We ask at which strain along [100] under uniaxial stress the transverse strain of LaYPt4Si4 (Cmmm) reaches 0.443 %, within 0.040 %, and answer this with r2SCAN calculations in VASP. Calculations are available only at the following settings: -1, -0.5, +0.5 and +1 %.

The first run, at +0.5 %, gives -0.212 %. The current value is too low, and the physics offers a clear guide here: a crystal that is stretched in one direction usually shrinks across it. Following this, the search turns to -0.5 %, where the value is 0.217 %.

From a linear estimate based on the last two runs, the target should lie near -1.03 %. A run at the nearest available setting, -1 %, gives 0.436 %. The run at -1 % gives 0.436 %, which meets the target of 0.443 %. In total, three runs were needed.